**Adjusting biaxial strain in the (110) plane to reach a target band gap in Ga2InP3 (I-4m2)**

For Ga2InP3 (I-4m2), the biaxial strain in the (110) plane is sought at which the band gap equals 1.208 eV to within 0.010 eV. The calculations employ RPBE and were run in GPAW 26.7.0. The geometries were not relaxed in the present calculations. They had been relaxed earlier with PBEsol. Runs are possible at 0, +0.75, +1.5 and +2.25 % and at no other settings.

The initial run was made at 0 % and produced 1.391 eV. The first run used the setting at one end of the range, and its value came out too high. That leaves only the settings on one side, so +1.5 % is tried next. It gives 1.206 eV. The run at +1.5 %, with 1.206 eV, satisfies the target of 1.208 eV. In total, two runs were made. Between the runs, an interpolation places the exact value of 1.208 eV at about +1.484 %.